This search asks which biaxial strain in the (001) plane gives HfTi2SiO8 (C2/m) a volume per atom of 10.424 Å³, within 0.020 Å³. The calculations are done with MACE-MPA-0 in MACE. Runs can be done at -2, -1, 0, +1 and +2 %, but not at any setting in between or beyond.

At 0 %, the first result is 10.392 Å³.

The current result is too low. Given that stretching a crystal usually gives it more volume, the setting +1 % is the sensible next step, and it yields 10.483 Å³.

We stop here without a hit. The results for 0 % and +1 % bracket 10.424 Å³, and no setting lies between these two. Neither is within the tolerance. The closer one is 0 %, giving 10.392 Å³, and a straight-line estimate puts the target at about +0.4 %.